The task is to find the biaxial strain in the (0001) plane at which MnCoSn2O6 (R3) has an in-plane stress of −9.697 GPa. A deviation of 0.900 GPa is allowed. Each run is a calculation with rigid-ion Morse, done in LAMMPS. The runs can be done at -3, -1.5, +1.5 and +3 %. No other settings are possible.

Start with −1.5 %. The calculation returns −4.660 GPa.
We have a value that is too high. It is known that more stretching needs more tensile stress. This points to −3 % as the next setting. That run gives −9.692 GPa.
The target of −9.697 GPa is reached within the tolerance. The search ends after two runs.